We ask at which pressure the change in volume per atom of NbRuN2 (P4/mmm) reaches -1.0 %, within 0.1 %, and answer with PBE calculations in the unnamed code. Runs are available at 3, 6, 9 and 12 GPa and at no other setting.

Our first run uses 6 GPa and returns -1.9 %. This is too low, and one run does not show which way to go, so we try 9 GPa next. It gives -2.7 %. The linear estimate from the last two runs points to about 2.6 GPa, so we run at 3 GPa, the closest available setting. It yields -1.0 %. This is within the tolerance, so the search ends.